The aim is the strain along [110] under uniaxial stress at which GaN (zinc blende) has a volume per atom of 11.317 Å³, to within 0.009 Å³. Calculations use PBEsol in VASP 6.6.1. The choice is limited to -1.6, -0.8, 0, +0.8 and +1.6 %, since calculations are possible at these settings and at no others.

Starting at 0 %, the result is 11.364 Å³.

It is known that stretching a crystal usually gives it more volume. Because the current value is too high, the next run used -1.6 % and obtained 11.271 Å³.

The last two runs, joined by a straight line, point to about -0.81 %. At -0.8 %, the nearest available setting, the result is 11.318 Å³.

Since the result is within the tolerance, the search ends.